At which pressure does the lattice parameter c of Cs2PbO3 (Cmc2_1) reach 5.9723 Å, to within 0.0070 Å? Calculations with PBEsol+D3 in SIESTA 5.4.2 answer this. The choice is restricted to 0, 1, 2 and 4 GPa.

The first run, at 0 GPa, gives 6.0532 Å.

The value so far is too high. Since pressure usually shortens the lattice parameters, the next setting is 1 GPa, on the side this points to. It gives 6.0151 Å.

A straight line through the two latest points meets the target at roughly 2.1 GPa. Next is 2 GPa, the nearest available, giving 5.9755 Å.

This is close enough, and the search ends.

Summary of every run, earliest first.

| pressure (GPa) | c (Å) |
|---|---|
| 0 | 6.0532 |
| 1 | 6.0151 |
| 2 | 5.9755 |